Target: a lattice parameter a of 8.963 Å (tolerance 0.007 Å) for Au8S (F-43m), adjusted through the pressure. Method: SevenNet-l3i5, SevenNet. The computed settings are restricted to 0, 2, 4 and 6 GPa.

The first run, at 0 GPa, gives 9.012 Å. It is known that pressure usually shortens the lattice parameters. As the value so far is too high, the next run used 2 GPa and yielded 8.963 Å. This meets the target within the tolerance, so the search terminates.